The target is a minimum direct gap of 0.951 eV for Zn5TeSe2S2 (I-4m2), with a tolerance of 0.007 eV. We vary the strain along [001] under uniaxial stress and compute each setting with PBEsol in VASP 6.6.1. We restrict the calculations to the settings 0, +1, +2 and +3 %, since the setup admits no others.

We begin with a run at 0 %. It gives 1.093 eV.

The value from the first run is too high. That run used an extreme setting, so the search moves to the one side left open and tries +1 %. The result is 1.049 eV.

Drawing a straight line through the last two results, we expect the target at about +3.2 %. The run at +3 %, the nearest setting, yields 0.951 eV.

This is close enough to the target of 0.951 eV, and the protocol ends after three runs.